## Which of the crystals of space group C2/m has the wanted formation energy

Among 9 crystals of space group C2/m, one with a formation energy of -0.81 eV/atom is sought, within 0.10 eV/atom. The formation energy comes from r2SCAN runs in GPAW, one candidate after the other.

Each candidate's mean atomic mass, known beforehand, is given below.

| candidate | mean atomic mass (u) |
|---|---|
| ZrHfNb2S8 | 59.3 |
| HfSi3O8 | 32.6 |
| Hf2TaWC4 | 96.2 |
| Cs8TeSeS2 | 111.2 |
| Al2Sn2O7 | 36.7 |
| HfWO5 | 63.2 |
| Al4CuRh | 45.7 |
| ZrTa3C4 | 85.3 |
| Ag3SbTe4 | 119.5 |

In earlier results for crystals of space group C2/m, mean atomic mass and formation energy mostly rise together. A candidate with a higher mean atomic mass is therefore expected to have a higher formation energy.

The first candidate is HfSi3O8, with a formation energy of -2.90 eV/atom.

Below the target. Hf2TaWC4 has a higher mean atomic mass, 96.2 u, and gives -0.76 eV/atom.

This crystal meets the target of -0.81 eV/atom, and the search ends after two runs.